To find the strain along [110] under uniaxial stress at which the band gap of BaSn2PbO6 (P4/mmm) comes to 0.65 eV (within 0.01 eV), I ran AM05 calculations in Quantum ESPRESSO. The crystal structures had been relaxed with PBE before these calculations. As for the grid, it covers -3, -2, -1 and 0 % and nothing in between, since no other settings could be run.

The first run, at 0 %, gives 0.57 eV.

With the first run at the end of the range already too low, the search could only move one way. Running −1 % gave 0.62 eV.

From a linear estimate through the last two runs, the target should be near −1.6 %. The closest available setting, −2 %, gives 0.65 eV.

Close enough: the result is within tolerance, and three runs were needed in total.

If you want to check the numbers, every run is in the table below, in the order of the steps above.

```
strain (%)  band gap (eV)
0                    0.57
−1                   0.62
−2                   0.65
```